At which pressure does the Fermi velocity of Ga2TeS (P4/mmm) come to 9.671 ×10⁵ m/s, within 0.020 ×10⁵ m/s? We answer this with PBEsol calculations in ABINIT 10.8.3. Runs are available at 0, 1, 2 and 4 GPa and at no other setting.

Our first run uses 1 GPa and returns 9.562 ×10⁵ m/s. The value lies below the target. With only one run, the direction is unclear, so a second run at 0 GPa follows and gives 9.456 ×10⁵ m/s.

The last two runs define a straight line that hits the target at about 2.0 GPa. We calculate at the nearest available setting, 2 GPa, which gives 9.657 ×10⁵ m/s. The value is close enough to the target, so the search concludes after three runs.